**Which strain along [0001] under uniaxial stress gives GaInO3 (P6_3/mmc) the maximum zone-centre phonon frequency without LO shift we want?**

Using PBEsol in VASP 6.6.1, we search for the strain along [0001] under uniaxial stress at which the maximum zone-centre phonon frequency without LO shift of GaInO3 (P6_3/mmc) equals 666.98 cm⁻¹ within 2.00 cm⁻¹. In this exercise, calculations are limited to -1.6, -0.8, 0, +0.8 and +1.6 %.

The calculation at 0 % comes out at 648.40 cm⁻¹. We are below the target. To find out which direction helps, we run at -1.6 % as well, which gives 668.34 cm⁻¹.

This is within the tolerance, so the search ends here. By interpolation, the setting for exactly 666.98 cm⁻¹ is about -1.491 %.